# Tuning the density of GaSb (zinc blende) by pressure

A series of LDA calculations in CP2K 2026.2 was undertaken to establish the pressure at which the density of GaSb (zinc blende) lies within 0.020 g/cm³ of 5.921 g/cm³. The available settings are limited to 0, 1, 2, 3 and 4 GPa, and calculations at intermediate values are not possible.

The initial run was made at 0 GPa and produced 5.726 g/cm³. Because pressure raises the density, a value that is too low indicates which side of the range to pursue. The run at 1 GPa was chosen on that basis and yields 5.823 g/cm³.

On a straight-line estimate through the last two results, the target lies at about 2.0 GPa. The next run was therefore made at 2 GPa, the nearest possible setting, and gave 5.916 g/cm³. This value agrees with the target of 5.921 g/cm³ within the tolerance, and the search ends here.